**Searching crystals of three elements for a target minimum direct gap**

Which of 10 crystals of three elements has a minimum direct gap of 7.79 eV, within 0.20 eV? We calculate the minimum direct gap with PBE in ABINIT 10.8.3, one candidate at a time. All structures were relaxed with LDA before these calculations.

The table gives the known mean atomic mass of each candidate.

| candidate | structure | mean atomic mass (u) |
|---|---|---|
| KHF2 | I4/mcm | 20 |
| TaSbO5 | Pm | 55 |
| GaInN2 | P3m1 | 53 |
| MgZnO2 | R3m | 30 |
| TiGeO4 | P2_1 | 31 |
| Cd2TeSe | P3m1 | 108 |
| TaNbO5 | Pm | 51 |
| TiSi7C8 | P3m1 | 21 |
| Hf5GeN8 | Pm | 77 |
| ScInSe3 | P6_3/mmc | 79 |

Earlier results on crystals of three elements guide the selection. Where the mean atomic mass is higher, the minimum direct gap is mostly smaller.

For TiGeO4, the first candidate, the calculation gives 4.44 eV.

The value is too low. Next comes KHF2, with a lower mean atomic mass of 20 u, and it gives 7.74 eV.

That is within the tolerance, so this crystal is the one sought. The search stops here.